At what pressure does Ni5AuSn6 (R-3) arrive at a mean nearest-neighbour distance of 2.509 Å, give or take 0.004 Å? The search below answers this with r2SCAN+rVV10+SOC calculations in the unnamed code. Because runs can only be performed at 0, 4, 8 and 12 GPa, the question comes down to choosing among these settings.

The first run, at 8 GPa, gives 2.501 Å. So far the result is too low. Physics offers a guide here: pressure usually brings the atoms closer together. Following that hint, the next run uses 4 GPa and yields 2.520 Å. Settings 4 GPa and 8 GPa sit next to each other in the available range, and the target of 2.509 Å falls between their results. Neither is close enough to count, however. The best that can be offered is 8 GPa, which gives 2.501 Å, together with a linear estimate of about 6.3 GPa for where the target would be reached.